Finding the strain along [001] under uniaxial stress that gives NbAlCoRu (P4mm) a chosen Fermi velocity

The task is to find the strain along [001] under uniaxial stress at which NbAlCoRu (P4mm) has a Fermi velocity of 2.858 ×10⁵ m/s, within 0.010 ×10⁵ m/s, using PBE in Quantum ESPRESSO. Calculations are available only at -1, 0, +1 and +2 %.

The search starts at 0 %, which gives 2.827 ×10⁵ m/s.

A second run is needed to find the direction, as the value is too low. At −1 % it gives 2.877 ×10⁵ m/s. No setting meets the target of 2.858 ×10⁵ m/s. It lies between the results for −1 % and 0 %, and the closer of these is −1 % with 2.877 ×10⁵ m/s. Linear interpolation places the target near −0.6 %.